Setting the strain along [110] under uniaxial stress to match a wanted minimum direct gap for ZrPtGe (half-Heusler)

We want to find the strain along [110] under uniaxial stress at which ZrPtGe (half-Heusler) has a minimum direct gap of 2.31 eV, give or take 0.01 eV. The runs use HSE06@PBE in GPAW. The geometries going into these calculations come from a prior relaxation with PBEsol. Only the following settings are available for runs: -3, -2, -1 and 0 %.

Running at 0 % first, we obtain 2.39 eV. With the first run at the end of the range already too high, every remaining candidate lies on one side. The workflow picks -2 % and obtains 2.22 eV.

A straight line through the last two runs reaches the target at about -0.9 %. The nearest available setting is -1 %, which gives 2.31 eV. Since the value is within the tolerance, the workflow stops at this point.

The table below lists every run described above, in the order they were carried out.

```
strain (%)  minimum direct gap (eV)
0                              2.39
-2                             2.22
-1                             2.31
```